Calculations with PBE, performed in VASP 6.6.1 for one candidate at a time, are used to find which of 11 crystals that contain lanthanum has a formation energy of −0.920 eV/atom to within 0.100 eV/atom.

The candidates and their volume per atom, as known from earlier calculations, are given in the table below.

```
candidate    structure  volume per atom (Å³)
LiLaNi           P-62m                  20.8
LaGa2BiO6           R3                  12.4
La2NiO4         I4/mmm                  13.5
KLaMoO4           I4mm                  14.3
LaYAl2O6          Imm2                  10.8
La2AlPtGe2        Imm2                  23.6
Ca3La       Cu3Au type                  41.4
LaCuO2            P3m1                  17.0
LaY2Al3O9        P-3m1                  10.5
LaMnC2            P4_1                  14.3
LaNiCu12         Fm-3c                  13.9
```

Since earlier results for crystals that contain lanthanum show a higher formation energy mostly where the volume per atom is larger, the candidates are chosen with this in view. The first calculation, for Ca3La, gives 0.105 eV/atom. This is too high, so a crystal with a smaller volume per atom is taken next. The choice is La2AlPtGe2, with a volume per atom of 23.6 Å³, and it gives −0.905 eV/atom. It is thus the crystal that was sought, and the search ends here.